# Selecting among crystals of 5 elements by longitudinal speed of sound

Calculations with SevenNet-0 in SevenNet determine the longitudinal speed of sound of 14 crystals of 5 elements, one at a time, until one comes to 7.4 km/s, within 0.1 km/s.

The table lists the volume per atom of each candidate from earlier calculations.

<table>
<tr><th>candidate</th><th>structure</th><th>volume per atom (Å³)</th></tr>
<tr><td>ScAlInBiO6</td><td>R3</td><td>13.64</td></tr>
<tr><td>KEuHfNbO6</td><td>P4_2/mmc</td><td>13.79</td></tr>
<tr><td>Hf2Ti2NbC3N2</td><td>Imm2</td><td>11.18</td></tr>
<tr><td>ZnCd2TeSeS</td><td>Pmn2_1</td><td>28.43</td></tr>
<tr><td>Al5CoCuPt2Ir</td><td>Pm</td><td>13.69</td></tr>
<tr><td>HfTiTaRuO8</td><td>P-1</td><td>11.68</td></tr>
<tr><td>ScFeBiSbO6</td><td>R3</td><td>13.74</td></tr>
<tr><td>MgZrCdGeO6</td><td>R3</td><td>11.59</td></tr>
<tr><td>BaSrHfTiO6</td><td>F-43m</td><td>13.57</td></tr>
<tr><td>Sc2GaSbTe5Se</td><td>Pm</td><td>32.01</td></tr>
<tr><td>LuTaSiGeO8</td><td>I-4m2</td><td>11.50</td></tr>
<tr><td>MgAl3GaCdO8</td><td>R3m</td><td>10.56</td></tr>
<tr><td>Hf2Ti2NbC2N3</td><td>Imm2</td><td>11.04</td></tr>
<tr><td>MgAl2Ga2CdO8</td><td>Imm2</td><td>10.83</td></tr>
</table>

For crystals of 5 elements, earlier results link the volume per atom to the longitudinal speed of sound: where the volume per atom is larger, the longitudinal speed of sound is mostly lower. The choice of candidates follows this. For Sc2GaSbTe5Se, the first candidate, the longitudinal speed of sound comes out as 1.8 km/s. The result falls short of the target. MgAl2Ga2CdO8, whose volume per atom is smaller at 10.83 Å³, follows and gives 7.0 km/s. Too low, so the search moves to a smaller volume per atom. MgAl3GaCdO8, with 10.56 Å³, gives 7.4 km/s. The crystal matches the target of 7.4 km/s. The search ends after three runs.